### Search over pressure for a wanted mean nearest-neighbour distance of TaNbO5 (P2_1/m)

Calculations with PBEsol in the unnamed plane-wave code were used to find the pressure at which TaNbO5 (P2_1/m) has a mean nearest-neighbour distance of 1.872 Å, within 0.001 Å. No runs can be made at settings other than 0, 4, 8 and 16 GPa.

First, a run at 0 GPa was made, giving 1.880 Å.

It is known that pressure usually brings the atoms closer together. With the current value too high, the search was therefore moved to 4 GPa, where 1.877 Å was found.

By a linear estimate through the last two runs, about 10.7 GPa would be needed. At 8 GPa, the nearest setting available, 1.872 Å was obtained.

The tolerance is met by this value, so the search was concluded.

For reference, the runs are collected in the table below, in order of execution.

| pressure (GPa) | mean nearest-neighbour distance (Å) |
|---|---|
| 0 | 1.880 |
| 4 | 1.877 |
| 8 | 1.872 |